Picking one of the crystals that contain sulfur by its minimum direct gap

The question: which of 11 crystals that contain sulfur has a minimum direct gap of 4.035 eV, within 0.100 eV? The minimum direct gap is calculated with PBE0 in VASP, one candidate at a time. Earlier calculations give the mean nearest-neighbour distance of each candidate. The table lists these values.

```
candidate          mean nearest-neighbour distance (Å)
Mg2ScCuS4 (I-42m)                                2.399
CdS (wurtzite)                                   2.547
Mg2GaAgS4 (I-42m)                                2.360
HgPbS2 (P-4m2)                                   2.654
ZnS (wurtzite)                                   2.346
Mg2InCuS4 (I-42m)                                2.398
KMg2GaS4 (I-42m)                                 2.419
HgS (wurtzite)                                   2.563
Mg2AlCuS4 (I-42m)                                2.320
Mg2GaAuS4 (I-42m)                                2.354
MgSnPbS3 (P3m1)                                  2.790
```

Among crystals that contain sulfur, a larger mean nearest-neighbour distance mostly goes with a smaller minimum direct gap. Earlier results show this. It guides which candidate to try next.

The search begins with CdS, which gives 2.844 eV. The last result is too low. So the next candidate has a smaller mean nearest-neighbour distance: Mg2InCuS4, at 2.398 Å. It gives 3.163 eV. Too low. The next choice is Mg2AlCuS4, whose mean nearest-neighbour distance is smaller, at 2.320 Å. Its result is 4.186 eV. The linear estimate from the last two results is a mean nearest-neighbour distance of about 2.332 Å. Among the remaining candidates, ZnS is nearest, with 2.346 Å. The result is 4.042 eV. This is the crystal we were looking for. Its result matches the target, 4.035 eV.